# Finding the biaxial strain in the (001) plane at which InP (zinc blende) reaches a target volume per atom

For InP (zinc blende), the biaxial strain in the (001) plane is sought at which the volume per atom comes to 26.84 Å³, with a tolerance of 0.03 Å³. Each run is a GFN1-xTB calculation in tblite. Calculations are available only at -1, 0, +1 and +2 %.

The search starts at 0 %, where the result is 26.66 Å³. So far the value is too low. It is known that stretching a crystal usually gives it more volume. The next run accordingly used +1 % and obtained 26.86 Å³. This meets the target 26.84 Å³ within the tolerance, and no further run is needed.